## The share of Se replaced by S at which Mg5TeSe4 (I4/m) attains a specified lattice parameter c

For Mg5TeSe4 (I4/m), the question is which share of Se replaced by S yields a lattice parameter c of 5.44 Å, within 0.01 Å. The answer is sought through HSE06 calculations performed with VASP 6.6.1. The runs were restricted to 0, 25, 50, 75 and 100 %, and no other settings can be evaluated.

A first calculation is made at 100 %, with the result 5.39 Å. An extreme setting was used for the first run, and the resulting value fell short of the target. The remaining settings all lie on one side of it. Of these, 75 % came next and gave 5.44 Å. At 75 %, the result of 5.44 Å lies within the tolerance, and the search ends after two runs.